### Tuning the mean nearest-neighbour distance of Bi3SbTe6 (R3m) by biaxial strain in the (0001) plane

This search concerned the biaxial strain in the (0001) plane needed for Bi3SbTe6 (R3m) to reach a mean nearest-neighbour distance of 3.054 Å, within 0.002 Å. The mean nearest-neighbour distance was calculated with LDA, using CP2K. Only the settings -3, -2, -1 and 0 % were available for the runs.

A first run was made at 0 % and gave 3.069 Å. At this stage the result was too high. It is known that stretching a crystal usually moves its atoms apart, so the search moved to -1 %. There the value was 3.060 Å. A linear estimate from the last two runs put the target at about -1.7 %, so the next run was made at the nearest available setting, -2 %. It gave 3.050 Å. For -2 % and -1 %, two neighbouring settings, the results enclosed the target of 3.054 Å without either coming within the tolerance. I therefore recorded -2 % as the closest, with 3.050 Å. Along a straight line between the two results, the target was reached at about -1.6 %.